The question is at which thickness of a film with (010) faces the electron affinity of MgSiN2 (Pna2_1) comes to 2.39 eV to within 0.01 eV. It is answered by calculations with HSE06 in VASP 6.6.1. The structures used here come from an earlier relaxation carried out with PBE. The available settings are limited to 6.5, 9.7, 13 and 16.2 Å, and each run uses one of these.

First setting: 16.2 Å. Result: 2.11 eV. Since the result at the extreme setting was already too low, the search continues on the one remaining side with 9.7 Å, which gives 2.22 eV. Right direction, insufficient step. Next run at 6.5 Å: 2.39 eV. With this result inside the tolerance, the search is concluded.